# Search over thickness of a film with (11-20) faces for a target surface energy in ZnSiCS (R3m)

For ZnSiCS (R3m), we look for the thickness of a film with (11-20) faces that gives a surface energy of 0.89 J/m² within 0.02 J/m², using PBEsol calculations in VASP. The setup permits runs at 4.9, 6.6, 8.2 and 9.9 Å. No intermediate or further settings enter the calculation.

We start at 6.6 Å and obtain 0.99 J/m². This is too high, and one run does not show which way to go, so we make a second run at 4.9 Å. It gives 1.28 J/m². The value moves away from the target, so we reverse direction and run at 8.2 Å. We obtain 0.98 J/m². The last step goes the right way but not far enough, so we continue to 9.9 Å. It gives 0.89 J/m². This lies within the tolerance, and the search ends after four runs.